### Adjustment of pressure to reach a set lattice parameter a for AgBr (rock salt)

For AgBr (rock salt), the pressure giving a lattice parameter a of 5.71 Å, to within 0.01 Å, was sought through a series of calculations with PBE in GPAW. The available settings were limited to 0, 1.5, 3 and 6 GPa, and no runs were made at other values.

A first calculation at 0 GPa yielded 5.84 Å.

It was known that pressure usually shortens the lattice parameters. As the value was too high, 3 GPa was chosen next, and it gave 5.72 Å.

With 5.72 Å at 3 GPa, the target of 5.71 Å was met after two runs.